Crystals of space group C2/m: locating a crystal with a prescribed minimum direct gap

From 11 crystals of space group C2/m, a crystal with a minimum direct gap of 1.24 eV, within 0.20 eV, was sought. Each candidate was calculated individually with r2SCAN in the unnamed code. Values of the volume per atom from earlier calculations are given for all candidates in the table that follows.

| candidate | volume per atom (Å³) |
|---|---|
| Lu2Si2O7 | 12.537 |
| MgTa2O6 | 12.360 |
| ZrHfGe2O8 | 11.341 |
| Cd3Se2S | 22.124 |
| YSc2In2N5 | 12.536 |
| Y6AlGaN8 | 13.178 |
| Zr2N2O | 12.173 |
| SrCaCd4As4 | 25.070 |
| Cs2CuAuO2 | 28.165 |
| Sr2Nb2O7 | 17.841 |
| Ca2Ge3O8 | 11.637 |

Candidates were selected using the trend found earlier for crystals of space group C2/m: a larger volume per atom mostly came with a smaller minimum direct gap.

1. The search began with ZrHfGe2O8, which gave 2.68 eV.
2. Since the value exceeded the target, the next candidate had a larger volume per atom. This was Sr2Nb2O7 (17.841 Å³), which gave 4.74 eV.
3. The result of Sr2Nb2O7 did not follow the expected trend and moved away from the target. This indicated that the volume per atom did not account for everything, and the search proceeded. As the last result was too high, the search moved to a larger volume per atom and took Cs2CuAuO2 (28.165 Å³), giving 1.40 eV.

This crystal met the requirement, and the search ended after three runs.